Y2HfTiO7 (Cm): adjusting biaxial strain in the (010) plane to reach a set effective hole mass

To find the biaxial strain in the (010) plane at which the effective hole mass of Y2HfTiO7 (Cm) comes to 1.40 mₑ within 0.01 mₑ, we ran PBE calculations in VASP. Only the settings -3, -2, -1 and 0 % were available for the runs.

We started at 0 %, which gave 1.55 mₑ. After the first run at the end of the range gave too high a value, the only settings left were on one side of it. We ran −1 % next. The result was 1.51 mₑ. Following a straight line through the last two points, the target should be reached near −3.8 %. We used −3 %, the nearest available setting, and obtained 1.40 mₑ. The run at −3 % gave 1.40 mₑ, which met the target of 1.40 mₑ. The search took three runs.